Here the aim is to adjust the strain along a shortest lattice vector under uniaxial stress until the band gap of HfPt2Se5S (single layer) comes within 0.01 eV of 0.71 eV. Each run is a calculation with PW91 in VASP. All structures had been relaxed beforehand, using PBE. The available settings are limited to -2, -1, 0, +1 and +2 %, and the answer must be sought among these.

Our starting point is 0 %, which gives 0.76 eV. We are above the target, and from one result we cannot yet tell the direction. We therefore calculate at -1 % as well, with the result 0.71 eV. This is within the tolerance of the target, so the search ends here after two runs.